# Searching crystals of space group P4/mmm for a chosen maximum zone-centre phonon frequency without LO shift

We have 9 crystals of space group P4/mmm. We want one with a maximum zone-centre phonon frequency without LO shift of 254.0 cm⁻¹, give or take 30.0 cm⁻¹. Each candidate is calculated separately with MACE-MPA-0 in MACE 0.3.16. Here are the candidates with their mean atomic mass. These values are known in advance.

```
candidate  mean atomic mass (u)
Co2AuSn                     108
NbCo2Cu                      69
La2TiFeO6                    48
HfSiGe2O6                    45
Sr2LaNbO6                    50
GaCo6PdN2                    56
Al4CoPt                      60
TiAl2PbO6                    41
NaTi2SbC                     50
```

Earlier work on crystals of space group P4/mmm gives us a hint. If the mean atomic mass is higher, the maximum zone-centre phonon frequency without LO shift is mostly lower. We follow this hint when choosing. First we calculate Co2AuSn. The result is 192.0 cm⁻¹. The target is higher than this. We move to a crystal with a lower mean atomic mass. That is NbCo2Cu, at 69 u. The result is 240.7 cm⁻¹. That is a match. The crystal meets the target of 254.0 cm⁻¹, and the search ends after two runs.